This search looked for a crystal among 15 crystals with the zinc-blende structure whose maximum zone-centre phonon frequency without LO shift was 307 cm⁻¹ to within 20 cm⁻¹. Each candidate was calculated separately with PET-MAD-S 1.6 in UPET. The following values of bulk modulus, one per candidate, came from earlier calculations.

```
candidate	bulk modulus (GPa)
CuS	93.7
TiC	161.5
CuBr	52.7
AgS	68.8
InAs	55.1
AlSb	51.0
ZnO	147.3
AgSe	58.9
SiGe	78.0
AlAs	68.1
CuSe	81.0
BeSe	76.7
GaBi	43.0
SnC	133.9
MgO	122.4
```

Earlier results for crystals with the zinc-blende structure showed that those with a higher bulk modulus mostly had a higher maximum zone-centre phonon frequency without LO shift. This guided the choice of candidates. The search began with AgSe, whose maximum zone-centre phonon frequency without LO shift came out as 165 cm⁻¹. The value was too low. The search moved to a higher bulk modulus with CuS (93.7 GPa), which gave 287 cm⁻¹. The tolerance was met with this crystal, and the search ended.